Which of 11 crystals that contain silicon has a volume per atom of 14.47 Å³, within 0.60 Å³, was determined by calculating the volume per atom of the candidates one by one with PBE in CP2K 2026.2. Values of the mean atomic mass, available for all candidates beforehand, are collected below.

| candidate | structure | mean atomic mass (u) |
|---|---|---|
| Pd3PtSi2Ge2 | Pm | 89 |
| Ti2W2Si3Ge | Pm | 78 |
| Zr2Ni2PtRuSi4 | C222 | 71 |
| NiMoSi4 | R-3m | 44 |
| NbPtSi | half-Heusler | 105 |
| Hf2TiNiSi4 | Pm | 72 |
| NbMoSi2Ge2 | Pm | 65 |
| ZnSiSb2 | R3m | 84 |
| ZrVSi2 | P4/mmm | 50 |
| MgCu2SiTe4 | I-4 | 86 |
| Pd3PtSi4 | Pm | 78 |

Earlier results for crystals that contain silicon show that those with a higher mean atomic mass mostly have a larger volume per atom. This trend was used to guide the choice of candidates.

Initially, NbPtSi was calculated, and its volume per atom was found to be 18.16 Å³. A crystal with a lower mean atomic mass was required, since the result was too high. For MgCu2SiTe4, with 86 u, the calculation yielded 28.96 Å³. The result for MgCu2SiTe4 moved away from the target, contrary to the rule of thumb, which indicates that the mean atomic mass is not the only factor. The search was nevertheless continued. As the value was too high, NiMoSi4 was taken next because of its lower mean atomic mass of 44 u. A value of 14.62 Å³ was obtained. This crystal is therefore the one that was sought, and the search was ended.